Target: a maximum zone-centre phonon frequency without LO shift of 555 cm⁻¹ for GaN (zinc blende), within 2 cm⁻¹. Setting: biaxial strain in the (110) plane. Method: PBEsol in the unnamed plane-wave code. Calculations are available only at -1.2, 0, +1.2 and +2.4 %.

At 0 %, the result is 537 cm⁻¹. Too low so far. With one run, the way is unclear. We test +1.2 %, which gives 528 cm⁻¹.

The direction was wrong. So we turn back and run at −1.2 %. It gives 556 cm⁻¹. This value is close enough to 555 cm⁻¹. The search is complete after three runs.